# Finding the biaxial strain in the (001) plane that gives Al3Ni (Pmmm) a set in-plane stress

Which biaxial strain in the (001) plane gives Al3Ni (Pmmm) an in-plane stress of 2.32 GPa, within 0.20 GPa? Runs with EAM in LAMMPS settle it. Calculations are limited to the settings -1.6, -0.8, +0.8 and +1.6 %.

The run at -1.6 % comes first and returns -1.95 GPa. The current result is too low. Because more stretching needs more tensile stress, the step goes to +0.8 %. It gives 1.09 GPa. A straight line through the last two runs reaches the target near +1.77 %. The nearest available setting is +1.6 %, which gives 2.25 GPa. The result is close enough to 2.32 GPa, and the search ends here.